Dependence of the mean nearest-neighbour distance of GaIn3P4 (P-43m) on the strain along [110] under uniaxial stress

This section determines the strain along [110] under uniaxial stress that brings the mean nearest-neighbour distance of GaIn3P4 (P-43m) to 2.450 Å, to within 0.001 Å, using PBE+D3(BJ) as implemented in CP2K. Calculations are available only at the settings -3.6, -2.4, -1.2 and 0 %.

Starting at 0 %, the calculation produces 2.456 Å. At this stage the value was too high. It is known that stretching a crystal usually moves its atoms apart. The search therefore turned to -2.4 %, and the result was 2.444 Å.

A linear estimate from the last two results places the target near -1.2 %. The closest setting that can be used is -1.2 %, and it yields 2.450 Å. The result at -1.2 %, 2.450 Å, agrees with 2.450 Å within the tolerance, and the search stops after three runs.

The table below lists all runs described above, in the order in which they were carried out.

| strain (%) | mean nearest-neighbour distance (Å) |
|---|---|
| 0 | 2.456 |
| -2.4 | 2.444 |
| -1.2 | 2.450 |